The question is at which pressure the mean nearest-neighbour distance of HgTe (zinc blende) reaches 2.837 Å, within 0.003 Å, and AM05 calculations in SIESTA are used to find it. We can run the calculation at 0, 1, 2 and 4 GPa and at no other setting.

The first run, at 4 GPa, gives 2.769 Å. Because pressure usually brings the atoms closer together, a result that is too low points toward 2 GPa. Running that setting gives 2.801 Å. A straight line through the last two runs reaches the target at about -0.2 GPa. The nearest available setting is 0 GPa, which gives 2.837 Å. This is close enough to the target of 2.837 Å, and the search ends after three runs.

To keep track of everything, I have put all the runs in one table, in the order they were done.

| pressure (GPa) | mean nearest-neighbour distance (Å) |
|---|---|
| 4 | 2.769 |
| 2 | 2.801 |
| 0 | 2.837 |